The goal was to find, among 11 films with (110) faces, a crystal with an ionisation energy of 6.9 eV, give or take 0.2 eV. Candidates were calculated one by one with HSE06@PBE in GPAW 26.7.0. All crystal structures had been relaxed beforehand using PBEsol. The band gap of the candidates had been calculated before, and the values appear in the table below.

| candidate | crystal structure | film | band gap (eV) |
|---|---|---|---|
| C(110) | diamond | 20.1 Å, H-capped | 2.7 |
| GeSnO4(110) | I4_1md | 9.2 Å | 3.4 |
| LiInSe2(110) | I-42d | 4.2 Å | 3.1 |
| In2Si2O7(110) | C2/m | 5.2 Å | 3.9 |
| Sr2InPO6(110) | Fm-3m | 8.2 Å | 1.7 |
| Hg5Se2S3(110) | – | 10 Å, Se at the surface | 1.2 |
| Cd5S3O2(110) | – | 10 Å, O at the surface | 1.6 |
| ZnS(110) | zinc blende | 17.1 Å | 3.5 |
| PbTe(110) | rock salt | 13.7 Å | 1.2 |
| HgS(110) | – | 10 Å, S at the surface | 1.3 |
| BAs(110) | zinc blende | 6.7 Å | 1.2 |

For films with (110) faces, earlier results suggested that a larger band gap usually meant a higher ionisation energy, so the search followed that lead.

The calculation for HgS(110), the first candidate, gave 6.1 eV.

The value was too low, pointing to a larger band gap. The next candidate, Sr2InPO6(110) with 1.7 eV, gave 6.4 eV.

A linear estimate from the last two results pointed to a band gap of roughly 2.4 eV. The closest candidate left was C(110) (2.7 eV), which gave 3.5 eV.

C(110) went against the rule of thumb and moved the result away from the target. Other factors besides the band gap were at work, and the search continued. Since the value was below the target, ZnS(110) was tried next, with a larger band gap of 3.5 eV. The result was 6.9 eV.

ZnS(110) met the target with 6.9 eV, after four runs.